**Which biaxial strain in the (001) plane gives Rb2Se (antifluorite) the wanted band gap**

This entry records a search over biaxial strain in the (001) plane for Rb2Se (antifluorite). The target is a band gap of 1.77 eV, within 0.01 eV, and each run is a PBEsol calculation in Quantum ESPRESSO. The available runs cover -1.2, 0, +1.2 and +2.4 % and nothing in between.

My first calculation is at 0 %. It gives 1.81 eV. Since the result is too high and one point gives no direction, I add a run at −1.2 %. It gives 1.82 eV. Wrong direction. At +1.2 %, on the other side, the result is 1.77 eV. That is close enough, so no further runs were needed.